Among 10 crystals that contain aluminium, the workflow searches for one with a formation energy of -0.3355 eV/atom within 0.0500 eV/atom. The formation energy is obtained from PBEsol calculations in Quantum ESPRESSO, one candidate at a time. Before the search begins, the mean nearest-neighbour distance of each candidate is taken from earlier calculations and listed in the table that follows.

```
candidate     structure  mean nearest-neighbour distance (Å)
AlGa6As4P3          R3m                                2.395
Al3Ga3PN5            Cm                                1.945
AlGa2SbAs2         Imm2                                2.499
BaAl2In2           Imm2                                2.906
AlGaIn2Sb4        P-4m2                                2.707
AlAuO3             C2/c                                1.939
AlGaIn2Sb3As       Amm2                                2.627
AlAg          NiAs type                                2.772
Be2AlGaIr4         R-3m                                2.489
YScAlN3              Cm                                2.181
```

The choice of candidates is guided by earlier results for crystals that contain aluminium: there, a larger mean nearest-neighbour distance mostly comes with a higher formation energy.

The first candidate is AlGaIn2Sb4, with a calculated formation energy of -0.0854 eV/atom. To bring the value down, the next candidate should have a smaller mean nearest-neighbour distance. The choice is AlGa2SbAs2, at 2.499 Å, which gives -0.2391 eV/atom. By a straight line through the two latest results, the target lies near a mean nearest-neighbour distance of 2.369 Å. So next is AlGa6As4P3, at 2.395 Å: -0.3592 eV/atom. That meets the target of -0.3355 eV/atom within the tolerance, and the search stops after three runs.